# Setting the maximum atomic spin moment of LiVF3 (R-3) by biaxial strain in the (0001) plane

For LiVF3 (R-3), the biaxial strain in the (0001) plane is sought that brings the maximum atomic spin moment to 1.874 μB, within 0.010 μB, using PBEsol calculations in Quantum ESPRESSO. Calculations are available only at -4.5, -3, -1.5 and 0 %.

Run one, at −4.5 %: 1.633 μB. Since the first run sat at the edge of the available settings and fell short of the target, the search can move in one direction only. −1.5 % comes next and yields 1.805 μB.

A straight line through the last two runs reaches the target at about −0.3 %. The nearest available setting, 0 %, gives 1.876 μB. The value falls within the tolerance, and no further runs are needed.

For reference, the full set of runs follows in chronological order.

```
strain (%)  max. spin moment of an atom (μB)
−4.5                                   1.633
−1.5                                   1.805
0                                      1.876
```